Among 12 crystals of space group R3m, we look for an effective electron mass of 0.053 mₑ, with a tolerance of 0.010 mₑ. The effective electron mass is calculated with rev-vdW-DF2 in CP2K, one crystal after another.

Here are the band gaps of the candidates, from calculations done before.

| candidate | band gap (eV) |
|---|---|
| ScGaO3 | 1.91 |
| GeSb2Se4 | 0.33 |
| AlIn4P5 | 0.67 |
| WS2 | 1.00 |
| Zn2Cd2Te3Se | 0.31 |
| Ge4SnTe4S | 0.58 |
| GeBiSbTe4 | 0.41 |
| Ge4Se3S | 0.35 |
| Al5As3P2 | 1.40 |
| SrCaBr2Cl2 | 4.34 |
| Ge4SeS3 | 0.43 |
| GeSnTeSe | 0.40 |

Among crystals of space group R3m, a larger band gap has in earlier results mostly gone with a larger effective electron mass, and we use this to pick the next candidate. For Ge4Se3S, the first candidate, the effective electron mass is 0.254 mₑ. Too high, so we pick a smaller band gap. For Zn2Cd2Te3Se, with 0.31 eV, we get 0.046 mₑ. This crystal meets the target of 0.053 mₑ, so the search stops after two runs.